### Search among films with (0001) faces for a given surface energy

The aim is to find which of 9 films with (0001) faces has a surface energy of 1.3 J/m², within 0.1 J/m². The surface energy is calculated with PBE+D3(BJ) in CP2K, one candidate at a time. Each candidate's mean nearest-neighbour distance, as obtained in earlier calculations, is given in the table.

```
candidate     crystal structure    film  mean nearest-neighbour distance (Å)
Ge3N4(0001)              P6_3/m   4.7 Å                               1.8061
BaSn3(0001)            P6_3/mmc  10.8 Å                               3.1927
SnO2(0001)               P3_121  10.4 Å                               1.9649
SiO2(0001)               P3_221   5.5 Å                               1.5791
In2O3(0001)                R-3c   7.4 Å                               2.0940
Te(0001)                 P3_121  13.9 Å                               2.9189
Si3N4(0001)              P6_3/m   7.3 Å                               1.6813
GeO2(0001)               P3_221   5.7 Å                               1.7150
AlGaO3(0001)                R-3   8.8 Å                               1.8700
```

The choice is guided by earlier results for films with (0001) faces: where the mean nearest-neighbour distance is larger, the surface energy is mostly lower.

The first candidate is Si3N4(0001), with a surface energy of 3.1 J/m². The value is above the target. A candidate with a larger mean nearest-neighbour distance, Te(0001) at 2.9189 Å, gives 0.8 J/m². Since the value falls short of the target, In2O3(0001) follows, with a smaller mean nearest-neighbour distance (2.0940 Å) and a result of 1.3 J/m². The result meets the target of 1.3 J/m² within tolerance, and the search ends with this crystal after three runs.